ScRu (CsCl type): adjusting share of Sc replaced by Al to reach a chosen mean nearest-neighbour distance

We determine the share of Sc replaced by Al for which the mean nearest-neighbour distance of ScRu (CsCl type) equals 2.616 Å within 0.007 Å, and we do so by running PBE calculations in VASP 6.6.1. Only the settings 0, 33.3, 66.7 and 100 % are open to us for calculations.

The search starts at 33.3 %, where the result is 2.658 Å.

This is too high, and one run does not show which way to move, so we make a second run at 0 %. It gives 2.781 Å.

The last change takes us the wrong way. We therefore switch to 66.7 %, on the other side, and obtain 2.618 Å.

This lies within the tolerance of the target, so the search ends after three runs.